**Matching a wanted minimum direct gap across crystals of space group Cc**

Among 10 crystals of space group Cc, the aim is to find a crystal with a minimum direct gap of 4.790 eV, within 0.200 eV. Each candidate is calculated in turn, using HSE06 in VASP.

Earlier calculations already provide the volume per atom for every candidate, and these values are collected in the following table.

```
candidate    volume per atom (Å³)
AsNO                        15.22
HfGeN2O                     16.97
SiGeN2O                     12.81
Ag2HgSnTe3S                 31.53
In2S3                       26.75
Ga2Se3                      25.34
MgAg2SnTe3S                 31.02
CdAg2SnTe3S                 31.53
SbNO                        20.89
PNO                         12.77
```

The choice is guided by earlier results for crystals of space group Cc, where the minimum direct gap is mostly smaller when the volume per atom is larger.

Starting the search, PNO is calculated first and gives 7.210 eV. This is too high, so the next candidate should have a larger volume per atom. The choice is SbNO, whose volume per atom is 20.89 Å³, and it gives 3.085 eV. Following a straight line through the previous two results, the target should lie at a volume per atom near 17.53 Å³. Of the crystals not yet calculated, HfGeN2O (16.97 Å³) is closest, giving 4.841 eV. The result matches the target of 4.790 eV within the tolerance, so the search stops with this crystal.